I want to find which of 12 crystals of four elements has an elastic constant C12 of 129.10 GPa, within 5.00 GPa. I calculate the elastic constant C12 one candidate at a time with SevenNet-l3i5 in SevenNet 0.13.0. The volume per atom of each candidate is known from earlier calculations:

| candidate | volume per atom (Å³) |
|---|---|
| Ti2Ga2GeSn (P4mm) | 17.97 |
| SrNb2PbO6 (P4/mmm) | 13.77 |
| La2SnPbO6 (R-3) | 16.60 |
| Li3SbTe3S (R3m) | 34.63 |
| LaAl2BiO6 (P4/mmm) | 11.01 |
| SrHf2PbO6 (P4/mmm) | 14.28 |
| Li16Sb2N8O (R-3) | 9.98 |
| Ti3Cr3Al2C4 (P-3m1) | 11.65 |
| HfWCN (P4/mmm) | 11.41 |
| In2Pd3PCl (R3m) | 19.35 |
| MgZnCdSe3 (P3m1) | 26.84 |
| Mn2ZnCdO4 (P4/mmm) | 11.82 |

For crystals of four elements, earlier results suggest that the elastic constant C12 is mostly lower when the volume per atom is larger. I pick the next candidate with this in mind.

Starting with HfWCN, I obtain an elastic constant C12 of 259.80 GPa.

The result is too high. Next is MgZnCdSe3, whose volume per atom is larger at 26.84 Å³, and it gives 34.66 GPa.

Going by a straight line through the last two results, the target lies near a volume per atom of 20.37 Å³. The closest remaining candidate is In2Pd3PCl, at 19.35 Å³, which gives 52.41 GPa.

Too low, so I move to a smaller volume per atom and pick Ti3Cr3Al2C4 (11.65 Å³). The result is 139.49 GPa.

The last two results define a straight line that reaches the target at a volume per atom of about 12.57 Å³. Of the candidates not yet calculated, Mn2ZnCdO4 (11.82 Å³) is closest, and its result is 131.69 GPa.

This crystal meets the target within the tolerance, and I stopped after five runs.